Calculations with PET-OMAD-S in UPET determine the biaxial strain in the (001) plane at which the density of SiGe5N8 (I-4) comes to 5.450 g/cm³, within 0.009 g/cm³. The choice of setting is restricted to -1, 0, +1 and +2 %.

A first run at 0 % yields 5.429 g/cm³. The value so far is too low. Since stretching a crystal usually lowers its density, the next setting is −1 %, which gives 5.475 g/cm³. No setting meets the tolerance. The target 5.450 g/cm³ lies between the results for −1 % and 0 %, but neither is close enough. The nearest is 0 %, with 5.429 g/cm³. Linear interpolation reaches the target at about −0.5 %.